### A computational search of crystals that contain nitrogen for a specified minimum direct gap

This search targets a minimum direct gap of 1.86 eV, within 0.06 eV, among 9 crystals that contain nitrogen. Each candidate is calculated separately with optB88-vdW in CP2K. All structures had been relaxed with r2SCAN+D3(BJ) prior to these calculations. The table lists each candidate with its known mean atomic mass.

```
candidate   structure  mean atomic mass (u)
AgNO2            Imm2                 38.47
HgH4C3I2N         P-1                 46.22
GaB3N4           C2/m                 19.77
AlB2N3          P-3m1                 15.10
AlB4As2N3          Cm                 26.21
HgH4C3NF2         P-1                 26.61
H3C4S2NO          P-1                 13.20
HgH4C3NCl2        P-1                 29.60
HgH4C3Br2N        P-1                 37.68
```

Prior data on crystals that contain nitrogen link a higher mean atomic mass with a larger minimum direct gap in most cases. This relation directs the search. For H3C4S2NO, the first candidate, the minimum direct gap comes out as 1.19 eV. To raise the result, the search moves to a higher mean atomic mass with AlB4As2N3 (26.21 u), which gives 1.42 eV. This is too low, so a crystal with a higher mean atomic mass follows: HgH4C3NCl2, with 29.60 u. It gives 2.86 eV. The last two results, joined by a straight line, point to a mean atomic mass of roughly 27.25 u. HgH4C3NF2, with 26.61 u, is nearest among those left and returns 2.45 eV. No remaining candidate has a mean atomic mass in the expected range of 26.21 u to 26.61 u, a range that follows from the results and the search rule together. The search therefore stops after four runs. The closest result is 1.42 eV, for AlB4As2N3.